**Looking through crystals that contain bromine for a given band gap**

We look among 12 crystals that contain bromine for one with a band gap of 0.96 eV, within 0.20 eV. The band gap is calculated with PBEsol in GPAW 26.7.0, one candidate after another.

The following table gives the formation energy for each candidate. All values come from earlier calculations.

| candidate | structure | formation energy (eV/atom) |
|---|---|---|
| Cu5Br2Cl3 | Immm | −0.237 |
| Cs2Pb2Br5Cl | I4/mmm | −1.436 |
| BaNa2BrN | P4/mmm | −0.698 |
| Cu4BrCl3 | P-43m | −0.397 |
| K2PtBr4 | P4/mmm | −1.243 |
| Zn2CdHgP2BrCl | Cm | −0.399 |
| Cs2BrCl | R-3m | −1.969 |
| Ca6P3Br2Cl | P31m | −1.613 |
| In2PBr | Pmn2_1 | −0.263 |
| RbK5Br6 | C2/m | −1.864 |
| Rb6Br4O | R-3c | −1.648 |
| MnGaSe2Br | P2/m | −0.293 |

We know from earlier results that, within crystals that contain bromine, a higher formation energy usually comes with a smaller band gap, and we let this guide the choice. The first candidate is Zn2CdHgP2BrCl. Its band gap is 1.24 eV. This is too high, so the next candidate should have a higher formation energy. We take In2PBr, with a formation energy of −0.263 eV/atom, and obtain 0.83 eV. The result agrees with the target within the tolerance, so the search ends with this crystal.